Here the aim is to adjust the strain along a shortest lattice vector under uniaxial stress until the band gap of Ga2SeS (single layer) comes within 0.010 eV of 1.883 eV. Each run is a calculation with PW91 in Quantum ESPRESSO. It should be mentioned that the crystal structures were taken from an earlier relaxation with PBE. It should be kept in mind that runs are possible at -1, 0, +1 and +2 % and at no other settings.

At 0 %, the calculated value is 1.971 eV.

Because the value is too high and one run gives no sense of direction, we make a second run, at +1 %. This gives 1.886 eV. Since this value is close enough to the target of 1.883 eV, the search is complete. It took two runs.